For Si4Ge5Sn (I-4m2), the question is what biaxial strain in the (001) plane gives a volume per atom of 23.0 Å³, within 0.1 Å³. Runs at different settings were calculated in UPET with PET-OMat-S. No settings other than -3.6, -2.4, -1.2 and 0 % can be used in the calculations.

The search starts at −3.6 %, where the result is 22.3 Å³. At this stage the value is too low. Since stretching a crystal usually gives it more volume, the search moved to −2.4 %, and the calculation there gave 22.7 Å³. From the last two runs, a straight line would reach the target near −1.5 %. Since the nearest available setting is −1.2 %, the next run uses it and gives 23.0 Å³. This meets the target of 23.0 Å³ within the tolerance, and the search ends.